For In2BiSb (P2_1/m), the biaxial strain in the (100) plane giving a mean nearest-neighbour distance of 3.0418 Å, with a tolerance of 0.0020 Å, was searched for. The calculations were carried out at the PBEsol level using VASP 6.6.1. The accessible settings are restricted to -0.75, 0, +0.75 and +1.5 %, and no runs are possible at any other value.

Initially, -0.75 % was used, and 3.0379 Å was obtained.
So far the result is too low. It is known that stretching a crystal usually moves its atoms apart. Accordingly, +0.75 % is chosen as the next setting, and 3.0520 Å is obtained.
The last two results, joined by a straight line, place the target at about -0.34 %. At 0 %, the nearest setting available, 3.0462 Å was obtained.
No setting is found that meets the tolerance. The results for the neighbouring settings -0.75 % and 0 % enclose the target of 3.0418 Å without reaching it closely enough. The best result, 3.0379 Å, is recorded for -0.75 %. Linear interpolation gives about -0.40 % as the point where the target would be met.